One at a time, candidates from 15 sheets that contain gallium are calculated with PBEsol in GPAW until one shows a band gap of 1.68 eV, within 0.08 eV. From earlier calculations, the mean nearest-neighbour distances of the candidates are as follows.

```
candidate	mean nearest-neighbour distance (Å)
AlGaInSe2S	2.4251
AlGa2In3Te2Se4	2.5429
Ga2TeSeS	2.5372
Al5Ga4In3Te2Se10	2.4946
Ga5InTe2Se3S	2.4728
Ga2InTe3	2.6015
Li3AlGa2S6	2.3358
GaInTe2S	2.7175
Ga3Te2Se	2.5109
Ga5InSe4S2	2.4253
AlGaTeSe	2.5145
GaGeBiTe4	2.8677
ScGa2Sb3Te9	2.8512
GaIn3Te4	2.7144
Ga3Ag3Se4S2	2.3701
```

For sheets that contain gallium, previous results indicate that the band gap is mostly smaller where the mean nearest-neighbour distance is larger. The search uses this to select candidates. For Ga3Te2Se, the first candidate, the calculated band gap is 1.55 eV. The value falls short of the target, so the search moves to a smaller mean nearest-neighbour distance, taking Al5Ga4In3Te2Se10 (2.4946 Å). Its result is 1.67 eV. This crystal meets the target, and the search ends after two runs.